Our target is a bulk modulus of 84.30 GPa, within 8.00 GPa, among 9 crystals of three elements. Candidates are calculated one at a time with PET-OMat-S in UPET.

We start from the volume per atom values of the candidates, which earlier calculations have already provided.

| candidate | volume per atom (Å³) |
|---|---|
| TaMo3N4 (R-3m) | 10.4 |
| Si14GeSn (Cm) | 21.4 |
| CoCu5Ag2 (P3m1) | 13.4 |
| Ir2SiGe (P2_1/m) | 15.3 |
| Cu3Au3Sn2 (Pm) | 17.4 |
| MnPtTe2 (Imm2) | 22.3 |
| TaW2Mo (C2/m) | 16.5 |
| TaCu3Se4 (I-42m) | 22.3 |
| Al2Co5Cu (P3m1) | 11.8 |

Earlier results for crystals of three elements show that those with a larger volume per atom mostly have a lower bulk modulus, and we use this to guide the choice among them.

The search starts with TaCu3Se4, which gives 64.77 GPa. The result falls short of the target, which points to a smaller volume per atom. We therefore take Si14GeSn (21.4 Å³) and obtain 79.16 GPa. This is close enough to 84.30 GPa to satisfy the tolerance, and we take this crystal as the result.